Reaching a set minimum direct gap in LiTaO3 (R3c) by varying the biaxial strain in the (10-10) plane

Goal: find the biaxial strain in the (10-10) plane at which LiTaO3 (R3c) has a minimum direct gap of 5.464 eV (±0.008 eV). All runs used HSE06 in the unnamed plane-wave code. All structures had been relaxed with r2SCAN before these runs. Runs are only available at -1.6, -0.8, 0, +0.8 and +1.6 %.

At -1.6 % the result is 5.492 eV.

The value from the first run, at the edge of the available settings, is too high. That leaves one direction only, and -0.8 % gives 5.467 eV.

That meets the target of 5.464 eV within the tolerance, so no further runs are needed.